The question is at which pressure the change in volume per atom of Ba2HfTiO6 (P4/mmm) reaches -3.4 %, within 0.2 %. Calculations with PBE in VASP 6.6.1 answer it. No settings other than 3, 6, 9 and 12 GPa were accessible to the calculations.

The first run, at 3 GPa, gives -1.8 %. The first run, at the extreme end of the available settings, gives a value above the target, so only the settings on one side remain. The next is 6 GPa, which gives -3.4 %. This is close enough to the target, and two runs suffice.